Which of 12 crystals of the Cu3Au type has a density of 14.963 g/cm³, within 0.400 g/cm³? The density is calculated with rSCAN in VASP 6.6.1, one candidate at a time. Before any calculation, the mean atomic mass of every candidate is at hand:

| candidate | mean atomic mass (u) |
|---|---|
| InNi3 | 73 |
| HfRh3 | 122 |
| Co3Pd | 71 |
| InFe3 | 71 |
| Mg3Bi | 70 |
| LiGa3 | 54 |
| ScPt3 | 158 |
| Al3In | 49 |
| Al3Pt | 69 |
| Ni3Pt | 93 |
| Cu3Au | 97 |
| Ag3Au | 130 |

Earlier results for crystals of the Cu3Au type show a pattern. Those with a higher mean atomic mass mostly have a higher density. That helps steer the search.

Starting with Co3Pd, we get 9.837 g/cm³.

The result falls short. We turn to a crystal with a higher mean atomic mass: Ag3Au, at 130 u. Its result is 12.515 g/cm³.

The result is too low. The next pick is ScPt3, with a higher mean atomic mass of 158 u. It returns 16.553 g/cm³.

Here the search comes to an end. The results and the guiding rule suggest that the mean atomic mass of the wanted crystal lies between 130 u and 158 u. Every untried candidate lies outside that range. The best result, 16.553 g/cm³, belonged to ScPt3. That closes the search after three runs.